## Crystals of space group Pm: identification of a crystal with a specified Debye temperature

Among 10 crystals of space group Pm, a crystal with a Debye temperature of 582 K, within 10 K, was sought. The Debye temperature was calculated for one candidate at a time with PBEsol in the unnamed code. The table below lists the mean nearest-neighbour distance of each candidate as known from earlier calculations.

```
candidate     mean nearest-neighbour distance (Å)
Si7Sn                                        2.37
Mg8TeSeS6                                    2.47
Cs3RbPb4Br12                                 3.08
Si2SnN4                                      1.80
Y2Au2SO3                                     2.11
SiC3N4                                       1.49
SiGeSnN4                                     1.82
Si2Ge3SnN8                                   1.80
Al4Ga2Sb3P3                                  2.45
AlIn3N4                                      2.02
```

Within crystals of space group Pm, earlier results link a larger mean nearest-neighbour distance to a lower Debye temperature in most cases. The candidates were chosen on this basis.

Starting with AlIn3N4, the Debye temperature comes out as 442 K. Since the value falls short of the target, SiGeSnN4 was taken next because of its smaller mean nearest-neighbour distance of 1.82 Å. The result is 501 K. Linear estimate: a mean nearest-neighbour distance of about 1.55 Å. Nearest remaining candidate: SiC3N4, with 1.49 Å. Result: 1291 K. Since the value exceeds the target, Si2SnN4 was taken next because of its larger mean nearest-neighbour distance of 1.80 Å. The result is 579 K. With this result within the tolerance, the search is complete. It required four runs.